# Share of C replaced by Ge and the volume per atom of C (diamond)

The task is to find the share of C replaced by Ge that brings the volume per atom of C (diamond) to 12.5 Å³. A deviation of up to 0.9 Å³ is accepted. We use AM05 in VASP 6.6.1. We can compute results at 0, 12.5, 50, 75 and 100 %, and at no other setting.

The search begins at 75 %, with a result of 17.1 Å³. This lies above the target. To learn which way to go, a second run follows at 50 %. It yields 12.1 Å³.

This matches the target within the tolerance, so the search ends after two runs. An interpolation between the runs gives about 52.0 % for exactly 12.5 Å³.